Which pressure brings Al5Cu4Ag3 (Cmm2) to the target lattice parameter c?

At which pressure does the lattice parameter c of Al5Cu4Ag3 (Cmm2) come to 8.62 Å, within 0.03 Å? We answer this with EAM calculations in LAMMPS 22 Jul 2025. We can only run the calculation at 0, 5, 10 and 20 GPa.

The starting point is 0 GPa, with a result of 8.77 Å. The value so far is too high. Since pressure usually shortens the lattice parameters, the next setting to try is 5 GPa, which gave 8.63 Å. With that, the result is within the tolerance and the search is done.